The question here is which of the 11 crystals of space group R3m comes to a Young's modulus of 123 GPa, to within 2 GPa. Calculations are done one candidate at a time, with rev-vdW-DF2 in CP2K. For each candidate, the formation energy is already known from earlier calculations and is given here.

```json
[
  {"candidate": "LiCSN", "formation energy (eV/atom)": -0.418},
  {"candidate": "GeSnTeSe", "formation energy (eV/atom)": -0.326},
  {"candidate": "Al2TeC", "formation energy (eV/atom)": 0.010},
  {"candidate": "Ge3C", "formation energy (eV/atom)": 0.574},
  {"candidate": "Al2TeSe", "formation energy (eV/atom)": -0.603},
  {"candidate": "HfSeS", "formation energy (eV/atom)": -1.408},
  {"candidate": "AlGaSbAs", "formation energy (eV/atom)": -0.243},
  {"candidate": "Ge4SeS3", "formation energy (eV/atom)": -0.404},
  {"candidate": "ZnCd3Se3S", "formation energy (eV/atom)": -0.650},
  {"candidate": "GeSb2Se4", "formation energy (eV/atom)": -0.249},
  {"candidate": "ScGe2SbTe5", "formation energy (eV/atom)": -0.422}
]
```

For crystals of space group R3m, earlier results link a higher formation energy to a higher Young's modulus in most cases, so candidates were chosen with this in mind.

A first calculation for Al2TeSe returns 43 GPa. To bring the value up, a candidate with a higher formation energy is needed. Ge3C, whose formation energy is 0.574 eV/atom, gives 124 GPa. That matches 123 GPa closely enough, so the search stops after two runs.